# Band gap target across crystals of four elements

Which of 14 crystals of four elements has a band gap of 1.48 eV, within 0.20 eV? Candidates are calculated one by one with HSE06 in VASP 6.6.1. The crystal structures used here had been relaxed with PBEsol. Mean atomic mass is already known for all candidates:

```
candidate           mean atomic mass (u)
MgZnSeS (R3m)                      50.18
Al4Ga2Sb3As3 (Pm)                  69.79
Ti4NbCrN6 (P-3m1)                  35.03
ScAl2Ga3N6 (P3m1)                  32.68
Ca6GeSnO2 (P4/mmm)                 46.38
InBAsN (P3m1)                      53.64
LuScAl2O6 (P-3m1)                  36.99
TiSi2SnO8 (P3)                     29.23
Na2VBiO6 (R3)                      40.19
ZrTiPb2O6 (P2_1/c)                 64.95
TiCd2SnO6 (R3)                     48.74
Y4ScInN6 (P-6m2)                   49.95
Li2NbBiO6 (C2/m)                   41.18
Ba2SrTi3O9 (Pm)                    43.32
```

The choice follows a trend seen before in crystals of four elements. A higher mean atomic mass there mostly means a smaller band gap. First candidate: InBAsN. Band gap: 0.00 eV. This lies below the target. A crystal with a lower mean atomic mass is tried next: Ba2SrTi3O9, at 43.32 u. The result is 3.43 eV. A straight line through the last two results puts the target at a mean atomic mass of about 49.19 u. Closest remaining: TiCd2SnO6 (48.74 u), giving 3.75 eV. TiCd2SnO6 goes the wrong way. Mean atomic mass alone does not decide the outcome. Result too high. Next candidate MgZnSeS, mean atomic mass 50.18 u, higher than before. Result 1.46 eV. The result is close enough to 1.48 eV, so this crystal is the one. Search finished.